## Finding the strain along [001] under uniaxial stress that gives Ba2TaBiO6 (C2/m) a chosen mean nearest-neighbour distance

The aim is a mean nearest-neighbour distance of 2.164 Å for Ba2TaBiO6 (C2/m), within 0.001 Å, and the setting to vary is the strain along [001] under uniaxial stress. Each run is a PET-MAD-S 1.6 calculation in UPET. For this question I work with the settings -0.75, 0, +0.75 and +1.5 % only, because those are the ones at which a run can be done.

I begin at 0 %, which gives 2.169 Å.
I have a value that is too high. Because stretching a crystal usually moves its atoms apart, the next setting to try is -0.75 %, and it yields 2.165 Å.
This is close enough to the target of 2.164 Å, and the search ends after two runs.